The search ran over 13 crystals that contain arsenic, looking for a minimum direct gap of 1.3 eV within 0.1 eV. Candidates were calculated one after another with PBEsol in Elk. The mean atomic mass of every candidate was already known and was listed as follows.

```
candidate         mean atomic mass (u)
Al2AsP (P3m1)                     40.0
Mg3As2 (P-3m1)                    44.6
SrLiAs (P-6m2)                    56.5
Ga2AsP (P-4m2)                    61.3
AlInAsP (Pmm2)                    61.9
AlGaAsP (Pmm2)                    50.7
BaLiAs (P-6m2)                    73.1
RuAs2 (Pnnm)                      83.6
AlInAs2 (P-4m2)                   72.9
SrMg2As2 (P-3m1)                  57.2
Sr3As2 (P-3m1)                    82.5
AlInAs2 (R3m)                     72.9
AlInSbAs (Pmm2)                   84.6
```

We relied on a trend from earlier results for crystals that contain arsenic: a higher mean atomic mass mostly came with a smaller minimum direct gap. Our first calculation was for Sr3As2 and gave a minimum direct gap of 0.7 eV. With the result below the target, we chose AlInAsP, which had a lower mean atomic mass at 61.9 u, and got 1.0 eV. Going by a straight line through the two latest results, we wanted a mean atomic mass near 41.3 u. That pointed to Al2AsP, with 40.0 u, which gave 1.9 eV. The linear estimate from the last two results gave a mean atomic mass of about 54.6 u for the target. Nearest among the rest was SrLiAs, at 56.5 u, with a result of 0.8 eV. We drew a straight line through the last two points, which hit the target at a mean atomic mass of about 49.0 u. The closest remaining candidate was AlGaAsP (50.7 u), and it came out at 1.3 eV. That matched 1.3 eV, which made this the crystal we had been after.